# Adjusting the band gap of La2TeO2 (I4/mmm) by biaxial strain in the (001) plane

We want to find the biaxial strain in the (001) plane at which the band gap of La2TeO2 (I4/mmm) comes to 2.939 eV, to within 0.006 eV, and use HSE06@PBE calculations in GPAW 26.7.0 for this purpose. The crystal structures used here had been relaxed beforehand with PBEsol. We cannot choose the setting freely, because runs are possible only at 0, +1.5, +3 and +4.5 %.

We start at 0 % and obtain 3.047 eV. Since the first run, made at the end of the range, gave a value that was too high, every setting that could lower it lies on the same side. We take +1.5 % next and find 3.018 eV. The linear estimate from the last two runs is about +5.6 %. The nearest available setting is +4.5 %, and there the value is 2.937 eV. The result therefore meets the target of 2.939 eV within the tolerance, and we end the search.